For InSb (wurtzite), we search for the strain along [0001] under uniaxial stress that gives a mean nearest-neighbour distance of 2.821 Å within 0.002 Å. The runs use r2SCAN in GPAW 26.7.0. Calculations are available only at -2.4, -1.2, 0, +1.2 and +2.4 %.

The search begins at +2.4 %, with a result of 2.836 Å.

The value so far is too high. Since stretching a crystal usually moves its atoms apart, the next run uses +1.2 %. It gives 2.831 Å.

Drawing a straight line through the last two results points to about -1.2 %. At the nearest setting, -1.2 %, the result is 2.821 Å.

The target is reached within the tolerance. In total, three runs were made.

All runs described above are listed below in order.

| strain (%) | mean nearest-neighbour distance (Å) |
|---|---|
| 2.4 | 2.836 |
| 1.2 | 2.831 |
| -1.2 | 2.821 |